Which of the crystals of space group P2_1 has the wanted band gap?

We look for a crystal with a band gap of 0.8 eV, within 0.1 eV. There are 10 crystals of space group P2_1 to choose from. Each candidate is calculated on its own, with LDA in VASP. For each candidate, the mean nearest-neighbour distance is known from earlier work. Here are the values.

```
candidate   mean nearest-neighbour distance (Å)
Ni2SiGe                                  2.3452
SiGe                                     2.4018
ScGaInN3                                 1.9906
GaFe2As                                  2.3064
Zn2SiGeN4                                1.8300
SiSn                                     2.5409
Pd4Ge2SnPb                               2.5486
ZrHfTeSO2                                2.2659
ZrTiO4                                   1.9770
Co2SiGe                                  2.3059
```

Earlier results for crystals of space group P2_1 show a pattern. Those with a larger mean nearest-neighbour distance mostly have a smaller band gap. This guides our choice.

First we calculate Zn2SiGeN4. Its band gap is 2.9 eV. The value is above the target. So the next crystal should have a larger mean nearest-neighbour distance. ZrHfTeSO2 has 2.2659 Å, and it gives 1.6 eV. A straight line through the last two results puts the target at a mean nearest-neighbour distance of about 2.5341 Å. Of the crystals left, SiSn comes nearest, with 2.5409 Å. It gives 0.0 eV. A straight line through the last two results reaches the target at a mean nearest-neighbour distance of about 2.4034 Å. The nearest remaining candidate is SiGe, with 2.4018 Å. We get 0.7 eV. This meets the target: SiGe gives 0.7 eV. The search took four runs.